Using VASP at the PBE level, we search for the biaxial strain in the (100) plane at which In2SbAs (P-4m2) attains a volume per atom of 32.3 Å³, to within 0.1 Å³. The search is restricted to the discrete settings -2.25, -1.5, -0.75 and 0 %.

Starting at 0 %, we obtain 33.0 Å³. The present value is too high. Because stretching a crystal usually gives it more volume, the appropriate next setting is -0.75 %, and this yields 32.7 Å³. A linear estimate from the two latest runs gives approximately -1.75 %. Running at the nearest available setting, -1.5 %, yields 32.4 Å³. As this matches 32.3 Å³ within the tolerance, the procedure is complete after three runs.